# Target transverse speed of sound among crystals that contain oxygen

Target: transverse speed of sound of 4.068 km/s (tolerance 0.060 km/s). Candidates: 9 crystals that contain oxygen. Method: SevenNet-l3i5+D3(BJ), SevenNet 0.13.0, one candidate per run. Each candidate is listed with its known mean atomic mass.

```
candidate           mean atomic mass (u)
SiGeSn2O8 (I-4m2)                     39
Y2AlGa3In2O12 (R3)                    42
HfSi2SnO8 (I-4m2)                     40
Li2TaOF5 (P3_1)                       34
Rb2TaNbO6 (I4mm)                      54
ScNbPb2O6 (Amm2)                      65
Sc3Zn2AlO8 (R-3m)                     30
LiTaO3 (R3c)                          47
ZnCdGe2O6 (R3)                        42
```

In earlier results for crystals that contain oxygen, mean atomic mass and transverse speed of sound mostly move in opposite directions: a higher mean atomic mass means a lower transverse speed of sound. This informs which candidate is tried.

Candidate 1: Y2AlGa3In2O12, result 3.378 km/s. Since the value is below the target, Sc3Zn2AlO8 is chosen for its lower mean atomic mass (30 u). Result: 4.055 km/s. Search complete: this crystal meets 4.068 km/s.